## Which of the crystals of space group Fm-3m has the wanted elastic constant C44

Out of 12 crystals of space group Fm-3m, we want one whose elastic constant C44 comes to 73.63 GPa, with a tolerance of 2.00 GPa. The elastic constant C44 is computed with PET-OMat-S in UPET 0.3.1, one candidate after another. We start from the volume per atom of each candidate, which earlier calculations provide. The table shows the values.

```json
[
  {"candidate": "Ca6PbBiN2", "volume per atom (Å³)": 23.84},
  {"candidate": "Cs2TlNiF6", "volume per atom (Å³)": 18.30},
  {"candidate": "Mo3Te", "volume per atom (Å³)": 16.88},
  {"candidate": "La2MnCoO6", "volume per atom (Å³)": 11.92},
  {"candidate": "VMo3", "volume per atom (Å³)": 15.15},
  {"candidate": "SrFeRu2O6", "volume per atom (Å³)": 12.08},
  {"candidate": "CrAu7", "volume per atom (Å³)": 17.60},
  {"candidate": "Lu2Sc6CN", "volume per atom (Å³)": 20.34},
  {"candidate": "Na6MnCl8", "volume per atom (Å³)": 24.23},
  {"candidate": "Na3Bi", "volume per atom (Å³)": 28.67},
  {"candidate": "NiMo3", "volume per atom (Å³)": 14.67},
  {"candidate": "CoWPb2O6", "volume per atom (Å³)": 13.21}
]
```

Earlier results for crystals of space group Fm-3m show that those with a larger volume per atom mostly have a lower elastic constant C44. We use this to guide the choice.

Our first candidate, NiMo3, gives an elastic constant C44 of 111.99 GPa. The value is above the target, so we go to a larger volume per atom. Ca6PbBiN2, with 23.84 Å³, gives 45.35 GPa. A straight line through the last two results puts the target at a volume per atom of about 19.95 Å³. Among the remaining candidates, Lu2Sc6CN comes nearest (20.34 Å³), and it gives 35.67 GPa. The result for Lu2Sc6CN breaks the rule of thumb, a reminder that the volume per atom is not the only factor. The search continues. To bring the result up, we choose VMo3, whose volume per atom of 15.15 Å³ is smaller. Its result is 73.99 GPa. This crystal meets the target of 73.63 GPa within the tolerance, so we stop after four runs.